For BeSe (zinc blende), the share of Be replaced by Cd yielding a band gap of 3.83 eV to within 0.01 eV is sought. evGW0@r2SCAN calculations with VASP are used for this purpose. Prior to these calculations, all structures were relaxed with r2SCAN. Only the settings 0, 25, 50, 75 and 100 % were accessible to the calculations.

An initial run at 0 % yields 3.86 eV.
The value from the first run at an extreme setting was found to be too high, which left settings on one side only. 50 % was taken next and gave 2.72 eV.
As the target falls between the values obtained at 0 % and 50 %, the setting 25 % is examined, giving 3.83 eV.
The result falls within the tolerance, and the search was terminated at this point.

A complete list of the runs, in order of execution, is provided in the following table.

| share replaced (%) | band gap (eV) |
|---|---|
| 0 | 3.86 |
| 50 | 2.72 |
| 25 | 3.83 |